# Tuning the density of RuSi (CsCl type) by adjusting the biaxial strain in the (001) plane

At what biaxial strain in the (001) plane does the density of RuSi (CsCl type) reach 8.14 g/cm³, to within 0.02 g/cm³? Calculations with optB88-vdW in CP2K answer the question. Any answer has to come from a short list, since runs are available at -2, -1, 0, +1 and +2 % and nowhere in between.

Starting at 0 %, we obtain 8.32 g/cm³. So far the value is too high. Since stretching a crystal usually lowers its density, the next setting to try is +1 %, which gives 8.19 g/cm³. That moved in the right direction but fell short, so we go further, to +2 %, and get 8.07 g/cm³. The target of 8.14 g/cm³ falls in the gap between two neighbouring settings, +1 % and +2 %, and neither result is within the tolerance. The search therefore stops with +1 % as the closest, at 8.19 g/cm³. Drawing a straight line between the two results suggests the target would be met at about +1.4 %.